Task: find the share of Te replaced by S at which the mean nearest-neighbour distance of BeTe (zinc blende) reaches 2.269 Å, within 0.020 Å. Calculations with PET-OMAD-S in UPET answer this. Runs are possible only at 0, 25, 50, 75 and 100 %.

At 100 %, the first result is 2.096 Å. Run one took an extreme setting and fell short. Settings on one side are all that is left. Trying 50 % gives 2.220 Å. From the last two runs, a linear estimate gives roughly 30 %. 25 % is the nearest setting on offer, and it yields 2.266 Å. Close enough to 2.269 Å. The search stops after three runs.